Calculations with HSE06@PBE, performed in GPAW, are used to find the number of layers at which GeSnS2 (Pmc2_1) has a band gap of 1.7 eV, allowing a deviation of 0.1 eV. All structures had first been relaxed using rVV10, and these calculations start from the relaxed geometries. Calculations are available only at the settings 1, 2, 3 and 5 layers.

The first run, at 3 layers, gives 1.4 eV. The value is below the target, and one result alone does not indicate the direction to go. A second run at 1 layer gives 2.1 eV. With the target between the values found at 1 layer and 3 layers, the next setting is 2 layers, between these two. The result is 1.7 eV. The result falls within the tolerance, which ends the search after three runs.